We want the biaxial strain in the (010) plane that brings the volume per atom of Pb4Te2SeS (Pmm2) to 30.9 Å³, with a tolerance of 0.1 Å³. To find it, we run calculations with PBE in VASP 6.6.1 at several settings. The available settings are limited to -1.6, -0.8, 0, +0.8 and +1.6 %.

The first run, at 0 %, gives 31.9 Å³.

The value so far is too high. Since stretching a crystal usually gives it more volume, the next setting should be -1.6 %. It gives 30.9 Å³.

This meets the target of 30.9 Å³ within the tolerance, which took two runs in all.